Finding the pressure that gives LiAg3H4F8 (R-3m) a chosen minimum direct gap

We look for the pressure at which LiAg3H4F8 (R-3m) has a minimum direct gap of 1.66 eV, within 0.01 eV, using PBEsol in Quantum ESPRESSO. We can run the calculations at 0, 1.5, 3 and 6 GPa, and at no other settings.

Starting at 0 GPa, we get 1.77 eV. Since the first run already used a setting at the edge of the range and gave too high a value, only one direction is left. The run with 3 GPa gives 1.70 eV. A straight line through the last two runs reaches the target at about 4.7 GPa. The nearest available setting is 6 GPa, which gives 1.66 eV. That meets the target: at 6 GPa, the result is 1.66 eV, after three runs in all.

The table below lists every run described above, in the order in which it was made.

\begin{tabular}{lr}
\hline
pressure (GPa) & minimum direct gap (eV) \\
\hline
0 & 1.77 \\
3 & 1.70 \\
6 & 1.66 \\
\hline
\end{tabular}